Finding the pressure that gives MgSn3O4 (P4mm) a target lattice parameter a

The target is a lattice parameter a of 3.857 Å for MgSn3O4 (P4mm), with a tolerance of 0.001 Å. We vary the pressure and compute each setting with rev-vdW-DF2 in VASP. The setup permits runs at 0, 0.5, 1 and 2 GPa. No intermediate or further settings enter the calculation.

We begin with a run at 0 GPa. It gives 3.870 Å. So far the value is too high. We know that pressure usually shortens the lattice parameters. The next run therefore uses 1 GPa and returns 3.860 Å. Since the last step helps but does not reach the target, we move on to 2 GPa and find 3.853 Å. No setting meets the tolerance. The results for 1 GPa and 2 GPa, which are neighbours, bracket the target of 3.857 Å. We report 1 GPa, with 3.860 Å, as the closest, and linear interpolation places the target near 1.43 GPa.